Using PET-OMat-S+D3(BJ) in UPET, I search for the biaxial strain in the (0001) plane at which the mean nearest-neighbour distance of MgZn3O4 (P3m1) equals 1.9597 Å, within 0.0010 Å. The settings at which I am able to carry out runs are -3.6, -2.4, -1.2 and 0 %.

The first run, at 0 %, gives 1.9842 Å.

My result is too high at this point. Since stretching a crystal usually moves its atoms apart, the next setting should be −2.4 %. It gives 1.9677 Å.

A linear estimate based on the last two runs gives about −3.6 %. Since −3.6 % is the nearest setting available, I run it and find 1.9599 Å.

With this I have reached 1.9597 Å within the tolerance, after three runs in all.